# TaNbP2 (Imm2): adjusting biaxial strain in the (010) plane to reach a required density

The task is to find the biaxial strain in the (010) plane at which TaNbP2 (Imm2) has a density of 9.12 g/cm³, to within 0.02 g/cm³. Calculations with r2SCAN, run in VASP 6.6.1, are used for this. Runs can be carried out at -3, -2, -1 and 0 %, and at no other setting.

Starting at 0 %, the calculation gives 8.80 g/cm³.

So far the value is too low. It is known that stretching a crystal usually lowers its density. The search therefore moves to −1 %, with the result 8.91 g/cm³.

The last two results, joined by a straight line, meet the target at about −2.9 %. At −3 %, the available setting closest to this, the result is 9.11 g/cm³.

The result lies within the tolerance of the target value, and the search stops after three runs.